Calculations with LDA in CP2K are used to search 10 crystals of space group I-4m2. The target is an effective electron mass of 0.416 mₑ, with a tolerance of 0.060 mₑ. One candidate is calculated at a time. The table below gives the band gap of each candidate, taken from earlier calculations.

```
candidate	band gap (eV)
Y2VPO8	3.0
Zn3SeS2	1.7
AlGa2In2P5	1.1
AlB2N3	3.1
Ga3As2P	0.8
ScAl2N3	2.3
Mg2Zn2CdSe5	1.3
Si2SnC3	1.2
AlGa2SbP2	0.5
VGaSi2O8	1.3
```

Earlier results for crystals of space group I-4m2 show a pattern. Those with a larger band gap mostly have a larger effective electron mass. This guides the choice of candidates.

First, Zn3SeS2 is calculated. Its effective electron mass is 0.135 mₑ.

The result lies below the target. We therefore turn to a crystal with a larger band gap: ScAl2N3, at 2.3 eV. Its value is 0.449 mₑ.

With this result the target is met. The search ends here.